Goal: the share of O replaced by Se at which Ta2O5 (Cmmm) has a distance to the site's neighbours of 2.5450 Å, within 0.0100 Å. Calculations with r2SCAN in the unnamed plane-wave code. Only 0, 2, 3.33 and 5 % are available as settings.

First run at 3.33 %: 2.5685 Å. The value is above target. One run does not show which way to go, so 0 % is tried next, giving 1.8993 Å.

Since the target falls between 0 % and 3.33 %, 2 % is tried. It gives 2.5413 Å. The target of 2.5450 Å is met within tolerance, so the search stops here. An interpolation between runs puts exactly 2.5450 Å at about 2.18 %.